### Target lattice parameter a of In4As3P (Amm2): search over the share of In replaced by Al

The share of In replaced by Al is varied until the lattice parameter a of In4As3P (Amm2) lies within 0.020 Å of 4.004 Å. The lattice parameter a is obtained with SevenNet-l3i5 in SevenNet 0.13.0. Only the settings 0, 25, 50, 75 and 100 % are available for calculation.

At 25 %, the first run yields 4.257 Å. The result is above the target. A second run at 50 % is needed to find the direction. It gives 4.161 Å. A linear estimate from the last two runs places the target near 91 %. The run at 100 %, the nearest available setting, gives 4.007 Å. The deviation from 4.004 Å is within the tolerance. In total, the search took three runs.